### Setting the volume per atom of GaN (wurtzite) by adjusting the biaxial strain in the plane normal to [001]

The aim of this search is to find the biaxial strain in the plane normal to [001] at which the volume per atom of GaN (wurtzite) reaches 11.49 Å³, within 0.03 Å³. The question is answered with PBEsol calculations in the unnamed plane-wave code. Only the settings 0, +0.6, +1.2, +1.8, +2.4 and +3 % are available for the runs.

At 0 %, the first run gives a value of 11.37 Å³. So far the value is too low. Since stretching a crystal usually gives it more volume, the next setting should lie on the side that corrects this, and +1.8 % was chosen. It gave 11.68 Å³. By a linear estimate from the two most recent runs, the target lies at about +0.70 %. The calculation at the nearest available setting, +0.6 %, gives 11.47 Å³. The value now agrees with the target of 11.49 Å³ within the tolerance, and the search is complete after three runs.